### Searching crystals that contain magnesium for a chosen band gap

The task: find, among 9 crystals that contain magnesium, a crystal whose band gap equals 1.683 eV to within 0.100 eV. AM05 calculations in Quantum ESPRESSO handle one candidate at a time. A relaxation with PBEsol provides the crystal structures used here. Each candidate comes with a known mean atomic mass, listed below.

| candidate | structure | mean atomic mass (u) |
|---|---|---|
| MgZn2Se3 | I-4m2 | 65.33 |
| MgPb | Pmma | 115.75 |
| MgZn2S3 | I-4m2 | 41.87 |
| MgAuAs | P6_3mc | 98.73 |
| MgO | wurtzite | 20.15 |
| MgZn2O3 | I-4m2 | 33.84 |
| MgCd4Te5 | R3m | 111.19 |
| MgZn2Te3 | I-4m2 | 89.64 |
| MgZnCd2TeS3 | Pm | 67.29 |

For crystals that contain magnesium, earlier results link a higher mean atomic mass mostly to a smaller band gap. We pick candidates with this in mind.

A first calculation for MgAuAs yields 0.000 eV. That is too low, so we take a crystal with a lower mean atomic mass: MgZn2S3, with 41.87 u. It gives 2.457 eV. A straight line through the last two results places the target at a mean atomic mass of about 59.78 u. Among the remaining candidates, MgZn2Se3 comes nearest, with 65.33 u, and gives 1.668 eV. This meets the target 1.683 eV, so this crystal is the one we look for. The search ends after three runs.